At which strain along [11-20] under uniaxial stress does the volume per atom of Co2Cu3AuSn6 (P312) reach 18.42 Å³, within 0.01 Å³? This is answered by calculations with PBEsol in GPAW 26.7.0. For this question, the available settings are 0, +1.2, +2.4 and +3.6 % only.

A first calculation at 0 % gives 18.27 Å³. Result so far: too low. Physical basis for the next step: stretching a crystal usually gives it more volume. Next setting: +2.4 %, giving 18.42 Å³. This agrees with the target of 18.42 Å³ to within the tolerance, which ends the search after two runs.